We want the biaxial strain in the (001) plane that brings the in-plane stress of BaAg2Se2 (I4/mmm) to 0.75 GPa, to within 0.20 GPa. Calculations with PBE in CP2K are used to find it. Only the settings -2, -1, +1 and +2 % can be used for runs.

Our first setting is +2 %. The result is 1.40 GPa.

So far the result is too high, and more stretching needs more tensile stress. The search therefore moves to +1 %, on the side that corrects this, and obtains 0.73 GPa. With that, the target is reached within the tolerance and the workflow stops.